The aim is a change in volume per atom of −31.327 % for Si3GeO8 (C2), within 0.800 %. The pressure required is searched for with SevenNet-l3i5 in SevenNet. Calculations are available for 4, 8, 12 and 16 GPa only.

The search is started at 4 GPa, which gives −16.333 %.

The first run was made at the extreme setting and gave a value that is too high, so only settings on one side remain. The next run, at 12 GPa, gives −28.410 %.

The change was in the right direction but too small. A run further on, at 16 GPa, gives −31.802 %.

The target of −31.327 % is met within the tolerance, and the search is stopped.

For exactly −31.327 %, interpolation between the runs suggests a setting of about 15.44 GPa.